The question addressed here is at which strain along [1-100] under uniaxial stress the volume per atom of NbN (NiAs type) reaches 10.81 Å³, within 0.01 Å³. It is answered by r2SCAN calculations in VASP 6.6.1. Within the present scheme, calculations are possible exclusively at -0.8, 0, +0.8 and +1.6 %.

The initial run is made at 0 % and yields 10.84 Å³.

The current value is too high. It is known that stretching a crystal usually gives it more volume. The search therefore moves to −0.8 %, which yields 10.81 Å³.

The result is within the tolerance, so the search is complete after two runs.